Target: a maximum zone-centre phonon frequency without LO shift of 259 cm⁻¹ within 10 cm⁻¹, among 16 crystals that contain iodine. Each candidate was calculated individually with PBE using CP2K.

Values of the mean nearest-neighbour distance from earlier calculations are collected below for all candidates.

```
candidate           mean nearest-neighbour distance (Å)
Tl3I2Br (P-6m2)                                    3.49
Cs2SnPbI6 (P4/mmm)                                 3.44
CaAg2IN (P4/mmm)                                   2.51
CsRbICl (R3m)                                      3.56
BaCaAsI (Pmm2)                                     3.00
Cs5ICl4 (P4/mmm)                                   3.57
CaZnPI (R3m)                                       2.74
BaCaIN (Pmm2)                                      2.62
K5ICl4 (P4/mmm)                                    3.26
Cs2SnI6 (Fm-3m)                                    3.23
CaPbPI (Pmm2)                                      2.83
LaTi2S4I (P4/mmm)                                  2.50
CsPbI2Cl (Pmmm)                                    3.29
SrPbPI (Pmm2)                                      2.92
Pd8PI (P-4)                                        2.42
LiI (rock salt)                                    3.03
```

Among crystals that contain iodine, a larger mean nearest-neighbour distance has mostly gone with a lower maximum zone-centre phonon frequency without LO shift in earlier results, and the selection was made accordingly.

1. The search starts with Tl3I2Br, which gives 90 cm⁻¹.
2. The value lies below the target. SrPbPI, whose mean nearest-neighbour distance is smaller at 2.92 Å, was calculated next and gives 264 cm⁻¹.

The result matches the target of 259 cm⁻¹ within the tolerance, so this is the crystal sought.